Adjusting the biaxial strain in the (001) plane to reach a set Fermi velocity in WMoN2 (Pmm2)

Using PBE in FLEUR MaX-R8.1, we determined the biaxial strain in the (001) plane required for the Fermi velocity of WMoN2 (Pmm2) to equal 5.15 ×10⁵ m/s within 0.02 ×10⁵ m/s. Runs are available at 0, +1, +2 and +3 % and at no other settings.

The first calculation, at 0 %, gave 5.37 ×10⁵ m/s.

An extreme setting was used for the first run, and its value exceeded the target. The remaining candidates therefore all lay to one side of it. Moving to +2 % gave 5.16 ×10⁵ m/s.

With this value inside the tolerance, the search was concluded.